# Selection by band gap among crystals that contain calcium

This section searches 15 crystals that contain calcium for one whose band gap is 3.5 eV, within 0.2 eV. Each candidate is calculated separately with PBE in SIESTA.

Earlier calculations give the following values of formation energy for the candidates.

```
candidate             formation energy (eV/atom)
Ca2NbAlO6 (P4/mmm)                        −3.014
Ca4BrClF6 (Pm)                            −3.634
SrCaZrHfO6 (F-43m)                        −3.343
CsRb4Ca2As3 (I4/mmm)                      −0.665
Ca4SnPbO8 (P2/m)                          −2.371
BaCaHfTiO6 (F-43m)                        −3.267
Ca2ZrTiO6 (P4/mmm)                        −3.190
Ca2Hf3PbO9 (P4/mmm)                       −3.072
CaHgAs (P6_3/mmc)                         −0.671
RbCaInP2 (P-4m2)                          −0.610
Ca3P2O8 (R-3m)                            −2.820
Sr3Ca5 (I4/mmm)                            0.011
CaNi2O4 (Cmcm)                            −1.429
Na2Ca2SbAs (P4mm)                         −0.753
BaSr2Ca3Hg4 (Pm)                          −0.586
```

Previous results for crystals that contain calcium show formation energy and band gap varying in opposite directions in most cases, those with a higher formation energy having a smaller band gap. This was used to direct the search.

The first candidate is CaHgAs, with a calculated band gap of 0.0 eV. This result is too low, so a crystal with a lower formation energy is taken next: Ca2ZrTiO6, with −3.190 eV/atom. It gives 1.6 eV. Since the result is too low, Ca4BrClF6 is chosen next for its lower formation energy of −3.634 eV/atom. Its calculated value is 5.0 eV. By a straight line through the last two points, the target corresponds to a formation energy of about −3.438 eV/atom. SrCaZrHfO6, with −3.343 eV/atom, is the closest of the remaining crystals and gives 3.4 eV. As the result lies within the tolerance, the search ended with this crystal.